# Locating a target volume per atom among crystals that contain magnesium

Among 15 crystals that contain magnesium, one with a volume per atom of 27.100 Å³ to within 0.800 Å³ is sought. Each candidate in turn is calculated with AM05 in SIESTA 5.4.2.

For all candidates, the mean atomic mass is known beforehand. It is listed below.

```
candidate     structure  mean atomic mass (u)
Mg2TeSe             R3m                 63.80
Mg3ZnO4            R-3m                 25.29
MgTiS3               P1                 33.67
Mg2Zn3O5           Imm2                 32.47
Mg2Zn3S5            R3m                 40.51
MgZn3Te2Se2        P3m1                 79.20
MgCd4HgSe3S3         Cm                 83.97
MgZnO2             P3m1                 30.42
Mg3PbSe2S2         Cmmm                 62.77
Mg3Zn3TeSe5        P31m                 65.96
MgCd2HgSe4           Cm                 95.70
CaMg2Sb2          P-3m1                 66.44
Mg4ZnHgO6         P-3m1                 38.27
MgZn6CdO8            Pm                 41.06
CaMg               R-3m                 32.19
```

Since earlier results for crystals that contain magnesium mostly pair a higher mean atomic mass with a larger volume per atom, the candidates are chosen accordingly.

The search starts with Mg3PbSe2S2, which gives 21.719 Å³.

To raise the value, a crystal with a higher mean atomic mass is needed. MgZn3Te2Se2, with 79.20 u, gives 27.176 Å³.

With this result the search is complete after two runs, and this crystal is the one sought.